SiO2 (P3_221): dependence of the band gap on thickness of a film with (0001) faces

The aim is to find the thickness of a film with (0001) faces at which the band gap of SiO2 (P3_221) equals 4.555 eV to within 0.008 eV. Calculations were performed with r2SCAN in GPAW. Calculations are available only at 7.3, 9.1, 10.9 and 12.7 Å.

A first run was made at 12.7 Å. It gives 4.577 eV.

A value that is too high at the very end of the range leaves only the settings on one side to be tried, and the search accordingly moved to 10.9 Å, where the result was 4.550 eV. The result agrees with the target of 4.555 eV within the tolerance, so no further runs were made.